**Tuning the change in volume per atom of Sc2AlGaO6 (P-6m2) by pressure**

At which pressure the change in volume per atom of Sc2AlGaO6 (P-6m2) reaches -6.16 %, within 0.20 %, is determined below by a series of LDA calculations in Quantum ESPRESSO. The available runs are restricted to the settings 4, 8, 12 and 16 GPa.

At 12 GPa, the first run yields -4.89 %. As the value is too high and its dependence on the setting is not yet known, the next run is placed at 16 GPa. It gives -6.25 %. With this result the target of -6.16 % is met within the tolerance, and the search ends. From interpolation between the runs, exactly -6.16 % corresponds to a setting of about 15.74 GPa.